Locating the pressure that gives Si7Sn (R3) a chosen density

Target: a density of 3.49 g/cm³ for Si7Sn (R3), within 0.01 g/cm³. The setting varied is pressure, and each run uses PET-OMat-S in UPET 0.3.1. No settings other than 0, 1.5, 3, 4.5 and 6 GPa are available for calculation.

A first run at 3 GPa yields 3.43 g/cm³. Current value: too low. As pressure raises the density, the search turns to 6 GPa, which returns 3.55 g/cm³.

The straight line through the two most recent runs meets the target at about 4.5 GPa. At 4.5 GPa, the nearest setting, the result is 3.49 g/cm³. The result is close enough to the target, and no further runs are needed.